Question: at which biaxial strain in the (0001) plane does Ti4WC5 (R-3m) reach a volume per atom of 10.39 Å³, to within 0.02 Å³? The answer comes from MACE-MPA-0 calculations run in MACE. The available runs cover -0.8, 0, +0.8 and +1.6 %, and nothing in between or beyond.

Starting at 0 %, we get 10.19 Å³. So far the result is too low. We know that stretching a crystal usually gives it more volume, so the search moves to +0.8 %. That run gives 10.30 Å³. A linear estimate from the last two runs points to about +1.45 %. We use +1.6 %, the closest setting available, and get 10.40 Å³. That result is within the tolerance, which ends the search.

All runs mentioned so far are collected below, in the order they were carried out.

```
strain (%)	volume per atom (Å³)
0	10.19
0.8	10.30
1.6	10.40
```